### Matching a target effective electron mass within a set of crystals of three elements

9 crystals of three elements are candidates. Goal: effective electron mass 0.38 mₑ within 0.01 mₑ. The effective electron mass of each is computed in turn with PBE+D3 in PySCF 2.15.1. Structures: relaxed with PBEsol prior to these calculations.

For each candidate, the band gap is already available from earlier calculations. Values are listed below.

| candidate | structure | band gap (eV) |
|---|---|---|
| GaIn3P4 | P-43m | 0.820 |
| CsK3Br4 | Pm-3m | 4.222 |
| LiInS2 | R3m | 1.769 |
| CsPbCl3 | cubic perovskite | 1.865 |
| CsPbBr3 | cubic perovskite | 1.670 |
| Ga3BP4 | P-43m | 1.167 |
| GaB3P4 | P-43m | 0.425 |
| CsPbI3 | cubic perovskite | 1.201 |
| Al2SbAs | P-4m2 | 0.811 |

The choice relies on earlier results for crystals of three elements: where the band gap is larger, the effective electron mass is mostly larger. Candidate 1, CsPbBr3: effective electron mass 0.21 mₑ. Below target. CsK3Br4, whose band gap is larger at 4.222 eV, gives 0.39 mₑ. This meets the target. Result: CsK3Br4, 0.39 mₑ, after two runs.